## The pressure that gives TiH2 (I4/mmm) a chosen lattice parameter a

For TiH2 (I4/mmm), the lattice parameter a depends on pressure. The aim is a value of 3.1610 Å, within 0.0020 Å. The calculations are done with PET-OMAD-S in UPET. The settings at which a calculation may be performed are restricted to 0, 3, 6, 9 and 12 GPa.

The search begins at 12 GPa. There the value is 3.1307 Å. So far the result was too low. It is known that pressure usually shortens the lattice parameters. That pointed to 6 GPa as the next setting. The run gave 3.1484 Å. A straight line through the last two runs reaches the target at about 1.7 GPa. The nearest available setting is 3 GPa. It gives 3.1615 Å. The target is met within the tolerance. That ends the search after three runs.